## How the pressure changes the mean nearest-neighbour distance of NbRuN2 (P3m1)

Here is our question. At which pressure does the mean nearest-neighbour distance of NbRuN2 (P3m1) reach 1.980 Å, within 0.001 Å? We answer it with PBE calculations in VASP. Only the following settings can be chosen for a run: 0, 3, 6 and 9 GPa.

Let us start with 0 GPa. The result is 1.988 Å. The current value is too high. Here the physics helps, since pressure usually brings the atoms closer together. The next setting is therefore 3 GPa. It gives 1.981 Å. The result is close enough to the target of 1.980 Å. We can stop the search now.